Sought: the thickness of a hydrogen-capped film with (110) faces at which the ionisation energy of SiGe (zinc blende) reaches 4.586 eV, within 0.010 eV. This is answered by calculations with AM05 in SIESTA 5.4.2. A separate PBEsol relaxation preceded these calculations. The available settings are limited to 5.9, 9.8, 13.7 and 17.6 Å.

The first run is made at 9.8 Å. Result: 4.375 eV. The value is too low, and the direction to go is not yet clear. A second run at 17.6 Å gives 4.279 eV. The step went the wrong way, so 5.9 Å, on the other side, is tried next. It gives 4.579 eV. The target of 4.586 eV is met within the tolerance. The search is complete after three runs.